### Selecting from crystals of space group Pmc2_1 by bulk modulus

Among 8 crystals of space group Pmc2_1, which one has a bulk modulus of 160.2 GPa, within 4.0 GPa? To answer this, we calculate the bulk modulus with PET-OMAD-S in UPET 0.3.1, one candidate after another.

The volume per atom of each candidate is known from earlier calculations. The values are listed below.

| candidate | volume per atom (Å³) |
|---|---|
| ZrVSi2 | 15.192 |
| ZrTaSi2 | 16.030 |
| PdPtSiGe | 15.333 |
| MoSiGe | 14.678 |
| GaAlSb2 | 28.817 |
| Al2SbAs | 25.842 |
| ScVSiGe | 15.507 |
| ZrNbSi2 | 16.133 |

Among crystals of space group Pmc2_1, a larger volume per atom mostly goes with a lower bulk modulus. We use this to guide the search.

We begin with ZrNbSi2. The result is 154.5 GPa. The value is too low. A smaller volume per atom is called for, so ScVSiGe comes next (15.507 Å³). The result is 127.8 GPa. The result for ScVSiGe moved away from the target, against the rule of thumb. The volume per atom is not all that counts. The search continues. Since the value fell short of the target, the next candidate had a smaller volume per atom. This was MoSiGe (14.678 Å³), which gave 179.4 GPa. The result lies above the target. We therefore turn to a crystal with a larger volume per atom: PdPtSiGe, at 15.333 Å³. Its value is 157.6 GPa. The search is complete after four runs. This is the crystal sought.